At which biaxial strain in the (0001) plane does the mean nearest-neighbour distance of ScAlN2 (P3m1) come to 1.9467 Å, within 0.0010 Å? This was answered with PET-OMat-S calculations in UPET. Runs were possible only at -4.5, -3, -1.5 and 0 %.

At 0 %, the first run gave 1.9533 Å.

The last value came out too high. As stretching a crystal usually moves its atoms apart, the appropriate side was clear, and -3 % produced 1.9393 Å.

A linear estimate from the last two runs put the target near -1.4 %. The run at -1.5 %, the closest setting available, gave 1.9465 Å.

As this lay within the tolerance, the search stopped here, having used three runs.